Screening crystals of space group P-6m2 that contain hafnium by bulk modulus

The task is to find which of 13 crystals of space group P-6m2 that contain hafnium comes to a bulk modulus of 89 GPa, allowing 8 GPa. The candidates are calculated with PBEsol in VASP, one at a time.

Earlier calculations give the formation energy for every candidate, as shown in the following table.

```
candidate  formation energy (eV/atom)
Zr3Hf                          -0.001
KHfPBr2                        -1.209
YZrHf2                          0.079
HfVN2                          -1.458
HfW5N6                         -0.373
HfNbCN                         -1.005
Zr2HfNbN4                      -1.772
HfAlC2                          0.003
ZrHf3N4                        -1.945
HfTiC2                         -0.812
ZrHfC2                         -0.813
ZrHf5                           0.015
HfTaAlC                        -0.679
```

Earlier results for crystals of space group P-6m2 that contain hafnium show that those with a higher formation energy mostly have a lower value of the bulk modulus. This was used to guide the choice of candidates.

HfVN2 is calculated first, with a result of 298 GPa.

Since the result is above the target, a crystal with a higher formation energy is chosen next. This is ZrHf5, whose formation energy is 0.015 eV/atom, and it gives 111 GPa.

The result lies above the target, so YZrHf2 is tried next, as its formation energy is higher (0.079 eV/atom). It gives 86 GPa.

The result is within the tolerance, which means this crystal is the answer, found after three runs.